### Solution: choosing one of the single layers by its ionisation energy

Problem: which of 11 single layers has an ionisation energy of 8.0 eV, within 0.1 eV? I calculate the ionisation energy with PBEsol+D3(BJ) in VASP 6.6.1, one candidate at a time. I took the crystal structures from earlier relaxations with PBE+D3(BJ). From earlier calculations, the candidates have the following band gaps.

```
candidate    band gap (eV)
Bi2Te3                 1.0
SnS2                   1.5
InSe                   1.6
GeP                    1.6
AlOF                   5.7
H3OF                   7.2
As4Se3S3               0.8
BiSbTe3                0.8
Bi3SbTe3Se3            0.5
BiI3                   2.5
SnSeS                  0.9
```

Earlier results for single layers show that those with a larger band gap mostly have a higher ionisation energy. I use this to choose the next candidate.

1. First I calculate SnS2: 6.7 eV.
2. The value is too low, so the next candidate is BiI3, with a larger band gap of 2.5 eV. It yields 6.5 eV.
3. With BiI3 I went further from the target, contrary to the rule of thumb. The band gap alone does not decide the matter, and I go on. Since that falls short, I pick AlOF, with the larger band gap of 5.7 eV. Its result is 8.0 eV.

With 8.0 eV, AlOF is close enough to 8.0 eV. The search took three runs.